How I picked one of the crystals that contain arsenic for its shear modulus

I wanted to find, among 10 crystals that contain arsenic, one with a shear modulus of 38.3 GPa give or take 0.8 GPa. Each candidate was calculated in turn with MACE-MPA-0+D3(BJ) in MACE 0.3.16. I collected the formation energy of the candidates from earlier calculations in this table:

| candidate | structure | formation energy (eV/atom) |
|---|---|---|
| Sb3AsTe5S | R3m | -0.132 |
| Al3In3Sb3As2P | Cm | -0.156 |
| Ga2In2Sb3As | Cm | -0.107 |
| Y4As2S3 | P-6m2 | -1.633 |
| Ga2AsP | R3m | -0.361 |
| Al7Sb3As4 | R3m | -0.246 |
| Al4GaAs5 | Imm2 | -0.405 |
| GaInAsN | Cm | -0.063 |
| MgSiAs2O8 | Amm2 | -1.844 |
| Al3In2As4P | Imm2 | -0.326 |

I chose the next candidate using a trend from earlier results: for crystals that contain arsenic, a higher formation energy mostly means a lower shear modulus.

I began with Al3In3Sb3As2P. Its shear modulus comes out at 22.8 GPa. The value is too low, so MgSiAs2O8 is tried next for its lower formation energy of -1.844 eV/atom. It gives 38.4 GPa. This crystal is the one I was searching for.